Which of 10 crystals that contain selenium has a transverse speed of sound of 2.15 km/s, to within 0.04 km/s? The transverse speed of sound is obtained candidate by candidate from PET-MAD-S 1.6 calculations in UPET 0.3.1.

The table below lists the candidates together with their known mean atomic mass.

| candidate | structure | mean atomic mass (u) |
|---|---|---|
| Cd2HgSeS2 | Cm | 94.8 |
| TiMoSe4 | Imma | 76.6 |
| Ga4CdSb4Se | R3m | 95.7 |
| Ga2TeSeS | Cc | 75.6 |
| Sc2Sb2Te5Se | Pm | 105.0 |
| ZnCdSeS | P3m1 | 72.2 |
| Mg4CdSe4S | Imm2 | 55.8 |
| Cd4Te3Se | P-43m | 113.9 |
| Mg2Zn4Se3S3 | P3m1 | 53.6 |
| Pb6Te3Se2S | Cm | 151.3 |

Earlier calculations on crystals that contain selenium indicate that mean atomic mass and transverse speed of sound mostly move in opposite directions: a higher mean atomic mass usually accompanies a lower transverse speed of sound. The candidates are chosen accordingly.

The initial calculation, for Sc2Sb2Te5Se, yields 1.85 km/s.

The value lies below the target. The search therefore moves to TiMoSe4, with a lower mean atomic mass of 76.6 u, and obtains 2.75 km/s.

Following a straight line through the two most recent results leads to a mean atomic mass near 95.5 u. The next candidate is therefore Ga4CdSb4Se, at 95.7 u, giving 2.16 km/s.

With its result inside the tolerance, this crystal is the one sought, and no further candidates are examined.